The question is which biaxial strain in the (001) plane gives WMo3Si8 (C2/m) an in-plane stress of −9.59 GPa, allowing 0.90 GPa. It is settled by r2SCAN calculations in VASP 6.6.1. Of all possible settings, only -1.6, -0.8, +0.8 and +1.6 % are covered by calculations.

At +0.8 %, the starting point, the result is 4.15 GPa.

Given that more stretching needs more tensile stress, and that the present result is too high, the search continues with −1.6 %. The value there is −9.24 GPa.

Here the result is close enough to −9.59 GPa to fall within the tolerance, which ends the search.